Here the task is to find the pressure that brings the lattice parameter a of NbBiC2 (P6_3mc) to 3.450 Å, with a tolerance of 0.001 Å. The runs are done with PBE+D3(BJ) in GPAW 26.7.0. Keep in mind that the only settings I am able to compute are 0, 0.5, 1 and 2 GPa.

To start, I take 0 GPa and get 3.455 Å.

The value so far is too high. Since pressure usually shortens the lattice parameters, I move to 1 GPa, which gives 3.446 Å.

A straight line through the last two runs reaches the target at about 0.56 GPa. The nearest setting available is 0.5 GPa, which gives 3.450 Å.

This is near enough to 3.450 Å, and the search is finished.